At which biaxial strain in its plane does the film height of MoTeS (single layer) reach 3.328 Å, within 0.006 Å? Calculations with PBEsol in VASP answer this. Only the values -1.5, 0, +1.5 and +3 % can be sampled in the calculations.

The starting point is 0 %. It gives 3.369 Å.
The result is above the target. A single run cannot show the direction, so the next run is at +1.5 %. It gives 3.331 Å.
The target is reached at +1.5 %, where the value is 3.331 Å. This took two runs.